We look for the pressure that brings the lattice parameter c of Re (hcp) to 4.444 Å, to within 0.001 Å, calculating with PBEsol in SIESTA. The settings available for the runs were 0, 2, 4, 6 and 8 GPa, and no others.

The search begins at 0 GPa, with a result of 4.451 Å. The value so far is too high. Since pressure usually shortens the lattice parameters, the next setting should lie on the side that corrects this, so we try 4 GPa, which gives 4.437 Å. Going by a straight line through the last two runs, the target lies at about 2.0 GPa. So the next run is at 2 GPa, the nearest possible setting, which gives 4.444 Å. That is close enough to the target of 4.444 Å, and the search stops after three runs.